The task is to find, among 11 crystals of space group C2/m that contain platinum, one with a mean nearest-neighbour distance of 2.576 Å, within 0.010 Å. Candidates are calculated one by one with PBEsol in VASP 6.6.1. The following table gives the mean atomic mass, known in advance, for all candidates:

| candidate | mean atomic mass (u) |
|---|---|
| Pt2WSnS8 | 79.10 |
| Hg2Pd3PtTe6 | 140.09 |
| Ni2Pt3Ru | 133.95 |
| PdPt4 | 177.35 |
| Fe9CoPt2 | 79.31 |
| NbPt2Te6 | 138.74 |
| Ni2PdPt | 104.72 |
| Co2NiPtSi8 | 49.69 |
| NiPtRu2 | 113.98 |
| Pt3Sn4 | 151.44 |
| Cu2AgPt | 107.51 |

Earlier results for crystals of space group C2/m that contain platinum show that a higher mean atomic mass mostly goes with a larger mean nearest-neighbour distance. This guides the choice among these candidates.

First comes NbPt2Te6. The calculated mean nearest-neighbour distance is 2.709 Å.

This is too high. The next candidate should have a lower mean atomic mass. Ni2PdPt, at 104.72 u, gives 2.583 Å.

Its result meets the target of 2.576 Å. This crystal is the answer.